For Al5GaAs6 (Pmm2), I want to know at which biaxial strain in the (001) plane the minimum direct gap equals 1.08 eV to within 0.01 eV. I run VASP with PBEsol at a series of settings to find out. I have set up calculations at -1.2, 0, +1.2 and +2.4 % only. Settings between these values are not possible.

My first calculation was at 0 %. The result is 1.32 eV. The value is too high so far. With only one point the direction is unknown, so next I calculated at +2.4 % and got 1.08 eV. This result lies within the tolerance, and I ended the search at this point.